# Tuning the mean nearest-neighbour distance of Li2Si (R-3m) by strain along [0001] under uniaxial stress

To find out which strain along [0001] under uniaxial stress brought the mean nearest-neighbour distance of Li2Si (R-3m) to 2.477 Å (within 0.002 Å), I did a series of calculations in MACE 0.3.16 with MACE-MPA-0. The calculations could only be run at -3, -2, -1 and 0 %.

My first run was at 0 %. It gave 2.500 Å. With the result too high, I used the fact that stretching a crystal usually moves its atoms apart to pick the side of the next step. -1 % gave 2.488 Å. A linear estimate from the previous two points gave about -1.9 %. I ran the nearest available setting, -2 %, which gave 2.477 Å. The result was within the tolerance, which ended the search after three runs.